Here, 12 crystals of three elements are candidates, and the task is to find one whose electronic permittivity is 4.5, within 0.1. Electronic permittivity is calculated for each in turn with PBEsol in VASP. Each candidate's minimum direct gap, known from earlier calculations, is given in the following table.

```json
[
  {"candidate": "ZnGeO2", "structure": "Pmc2_1", "minimum direct gap (eV)": 2.14},
  {"candidate": "TiSi2O6", "structure": "C222", "minimum direct gap (eV)": 4.26},
  {"candidate": "SiP2O7", "structure": "P6_3/m", "minimum direct gap (eV)": 6.00},
  {"candidate": "SrCrO4", "structure": "I4_1/amd", "minimum direct gap (eV)": 2.38},
  {"candidate": "K2ZnH4", "structure": "I4/mmm", "minimum direct gap (eV)": 2.53},
  {"candidate": "SiGe3O8", "structure": "Immm", "minimum direct gap (eV)": 2.26},
  {"candidate": "Al5C3N", "structure": "P6_3/mmc", "minimum direct gap (eV)": 2.05},
  {"candidate": "AlHO2", "structure": "Pnnm", "minimum direct gap (eV)": 6.10},
  {"candidate": "YAl3O6", "structure": "R3", "minimum direct gap (eV)": 4.99},
  {"candidate": "AlGaO3", "structure": "R-3c", "minimum direct gap (eV)": 2.99},
  {"candidate": "LaAlO3", "structure": "cubic perovskite", "minimum direct gap (eV)": 3.52},
  {"candidate": "LaScO3", "structure": "P6_3/mmc", "minimum direct gap (eV)": 3.37}
]
```

For crystals of three elements, earlier results indicate that the electronic permittivity is mostly lower where the minimum direct gap is larger, which informs the choice of candidate.

Starting with AlHO2, the electronic permittivity comes out as 3.3.

Too low. Next comes TiSi2O6, whose minimum direct gap is smaller at 4.26 eV, and it gives 2.8.

Contrary to the rule of thumb, the value for TiSi2O6 is further from the target, so more than minimum direct gap matters. The search proceeds. SiGe3O8 follows, as its minimum direct gap of 2.26 eV is smaller and the last result was too low. The result is 4.1.

Since the result is too low, Al5C3N is chosen for its smaller minimum direct gap (2.05 eV). It gives 7.3.

Since the result is too high, ZnGeO2 is chosen for its larger minimum direct gap (2.14 eV). It gives 4.5.

That value lies within the tolerance, and the search among crystals ends here after five runs.